For InPt5P (P4/mmm), we look for the biaxial strain in the (001) plane that gives a strain normal to the plane of -0.6 %, accepting a deviation of 0.1 %. The runs are done with VASP 6.6.1 at the PBEsol level. Keep in mind that calculations are possible at -1.5, -0.75, +0.75 and +1.5 % and at no other settings.

The starting point is -1.5 %, with a result of 1.4 %. Known from physics: a crystal that is stretched in a plane usually gets thinner across it. With the current value too high, the search moves to +0.75 % and obtains -0.7 %. With -0.7 % at +0.75 %, the target of -0.6 % is reached. In total, two runs were needed.